# Finding the pressure that gives WSi2 (I4/mmm) a set lattice parameter c

Goal: a lattice parameter c of 7.808 Å ± 0.004 Å for WSi2 (I4/mmm), by varying the pressure. Calculations: PBE, Quantum ESPRESSO. Runs are possible only at 0, 2, 4, 6 and 8 GPa.

At 0 GPa: 7.866 Å. Pressure usually shortens the lattice parameters. With the value too high, the search moves to 2 GPa, which gives 7.846 Å. The last two runs, joined by a straight line, point to about 5.8 GPa. At 6 GPa, the closest available, the result is 7.808 Å. The result is close enough to 7.808 Å, so the search is complete after three runs.